# Search over strain along [0001] under uniaxial stress for a set uniaxial stress in ScGaCu2O4 (P-3m1)

At what strain along [0001] under uniaxial stress does the uniaxial stress of ScGaCu2O4 (P-3m1) reach -2.96 GPa, within 0.60 GPa? Calculations with PBEsol in ABINIT answer this. Runs are available only at -1.6, -0.8, +0.8 and +1.6 %.

The first calculation is done at +0.8 %. It gives 2.91 GPa.

The last result was too high. The choice of the next setting follows from the fact that more stretching needs more tensile stress. That setting is -0.8 %. It yields -2.89 GPa.

This lies close enough to the target of -2.96 GPa. The search stops after two runs.